Which of 14 films that contain selenium has an ionisation energy of 6.91 eV, within a tolerance of 0.09 eV? To answer this, the ionisation energy is computed for each candidate in turn with HSE06 in VASP 6.6.1. The crystal structures used in these calculations had previously been relaxed with r2SCAN.

The band gaps of the candidates are known from previous calculations and are given below.

```
candidate,crystal structure,film,band gap (eV)
MgSe(11-20),–,"8 Å, Se at the surface",3.859
MgZn2Se3(11-20),P3m1,8.1 Å,3.200
ZnHgSeS(11-20),R3m,6.0 Å,2.302
MnSeO3(100),Pnma,9.0 Å,3.673
Zn2TeSe(11-20),R3m,4.1 Å,3.343
Zn4SeS3(11-20),P3m1,5.7 Å,3.752
Cd3SeS2(010),Imm2,12.6 Å,2.228
Sn3TeSeS(11-20),P3m1,4.2 Å,1.655
InAgSe2(110),I-42d,6.4 Å,2.283
CdHgSeS(11-20),P3m1,6.4 Å,2.346
SnPbTeSe(100),P4/nmm,6.6 Å,0.692
Zn2BeSe2S(11-20),P3m1,9.5 Å,3.321
SnPb2Te2Se(100),Imm2,4.4 Å,1.400
TlCuSe2(110),I-42d,4.1 Å,0.923
```

For films that contain selenium, the band gap and the ionisation energy have been found to rise together in most cases, which informs the selection of the next candidate.

The first calculation concerns Zn4SeS3(11-20) and yields an ionisation energy of 6.77 eV. Since the value falls short of the target, the search turns to a crystal with a larger band gap, namely MgSe(11-20) (3.859 eV). The result is 6.94 eV. This crystal is therefore the one sought, and the search concludes.